Among crystals that contain indium, a crystal with the wanted band gap

Among 10 crystals that contain indium, the aim is to find a crystal with a band gap of 0.240 eV, within 0.040 eV. The calculations use PBE+D3(BJ) in GPAW and treat one candidate at a time. Earlier calculations provide the formation energy for every candidate, as listed in the table.

| candidate | structure | formation energy (eV/atom) |
|---|---|---|
| In8Te2Se3S3 | Pm | -0.4637 |
| GaIn3Se4 | P2_1/m | -0.4939 |
| Al2In4Se3S3 | Cm | -0.5953 |
| In4TeSeS2 | Cm | -0.4763 |
| GaIn2As2P | P3m1 | -0.1917 |
| AlGaIn2Se6 | Cm | -0.5593 |
| GaIn2SbAs2 | P3m1 | -0.1642 |
| AlInSe3 | Cm | -0.6196 |
| Ga3In9Te2Se9S | P31m | -0.4560 |
| AlGa2In3Se4S2 | Cm | -0.5653 |

Since earlier results for crystals that contain indium show that those with a higher formation energy mostly have a smaller band gap, the formation energy of each candidate offered a guide to where its band gap would lie.

The search starts with In8Te2Se3S3, which gives a band gap of 0.451 eV. This is above the target, and GaIn2As2P is chosen next for its higher formation energy of -0.1917 eV/atom. It yields 0.000 eV. With the value too low, a candidate with a lower formation energy follows. Ga3In9Te2Se9S, whose formation energy is -0.4560 eV/atom, gives 0.255 eV. The crystal therefore meets the condition, and no further candidates need to be checked.